## Required share of Ga replaced by Al for a given lattice parameter b of Ga3In3Te2Se4 (single layer)

Goal: find the share of Ga replaced by Al that brings the lattice parameter b of Ga3In3Te2Se4 (single layer) to 20.508 Å within 0.005 Å, using PBEsol calculations in GPAW 26.7.0. My runs are limited to 0, 33.3, 66.7 and 100 %.

A first calculation at 0 % yields 20.538 Å. The first run was at the end of the setting range, and its value was too high. With only one direction left, I moved to 66.7 %, which gave 20.462 Å. A linear estimate from the last two points puts the target near 26 %. I ran the closest setting, 33.3 %, and got 20.508 Å. The result is within tolerance of the target, so no further runs are needed. Total: three runs.